# Finding the share of In replaced by Sc that gives NaInS2 (R-3m) the volume per atom I want

To find the share of In replaced by Sc at which NaInS2 (R-3m) has a volume per atom of 20.11 Å³ (within 0.05 Å³), I ran a series of PBEsol calculations with VASP 6.6.1. Keep in mind that the available settings are limited to 0, 33.3, 66.7 and 100 %.

Starting at 33.3 %, the calculation yields 20.45 Å³. That is higher than wanted. To find out in which direction to move, a second run was done at 100 %, with the result 19.65 Å³. Drawing a straight line through the two most recent points puts the target near 62 %, so the next run is at 66.7 %, the closest setting available, and it yields 20.08 Å³. That falls within the tolerance, so no further runs are needed.